The question is which shear strain between [001] and [010] brings the mean nearest-neighbour distance of TiCrCN (Cm) to 2.058 Å, within 0.001 Å. It is answered with PET-OMat-S in UPET. Values are available at 0, +1.2, +2.4 and +3.6 %. Other settings have no entries.

We start at 0 %. This gives 2.064 Å. The first result, from an end setting, was too high. Settings on one side are all that is left. We try +1.2 % next. The result is 2.058 Å. That is within the tolerance. In total the search took two runs.